## Finding a target minimum direct gap within crystals that contain nitrogen

The question is which of 10 crystals that contain nitrogen reaches a minimum direct gap of 3.757 eV, within 0.100 eV. I compute the candidates one by one with GLLB-SC in GPAW 26.7.0. I used structures that had been relaxed beforehand with PBEsol.

For all candidates, the mean atomic mass is known in advance:

| candidate | mean atomic mass (u) |
|---|---|
| Y2Ga3InN6 (P31m) | 49 |
| SiGe4SnN8 (R3m) | 39 |
| Ga3AlN4 (I-42m) | 37 |
| HfSi4GeN8 (I-4) | 34 |
| Ge3N4 (I-43d) | 39 |
| InAlN2 (Cm) | 42 |
| GaInN2 (C2/m) | 53 |
| GaBN2 (R3m) | 27 |
| ZrSi5N8 (I-4) | 25 |
| ZnSiN2 (P3m1) | 30 |

I chose candidates with this in mind: among crystals that contain nitrogen, earlier results show that the minimum direct gap is mostly smaller where the mean atomic mass is higher.

My first calculation is for HfSi4GeN8 and gives 4.186 eV.

To bring the value down, I pick Ga3AlN4, with a higher mean atomic mass (37 u), and get 3.816 eV.

With this result, the search is complete. This is the crystal I was after.